The question considered is which pressure brings the density of CdSiN2 (R3m) to 5.95 g/cm³, with a tolerance of 0.03 g/cm³. It is answered by PBE+D3 calculations in CP2K. Results exist for the settings 0, 4, 8 and 16 GPa only. Intermediate settings were not computed.

At 4 GPa, the initial calculation yields 5.82 g/cm³. As pressure raises the density, and the value obtained so far was too low, the search continued with 16 GPa. The result was 6.23 g/cm³. A linear estimate from the last two results places the target near 7.8 GPa. The closest setting, 8 GPa, gives 5.96 g/cm³. The search therefore ends, having required three runs in total.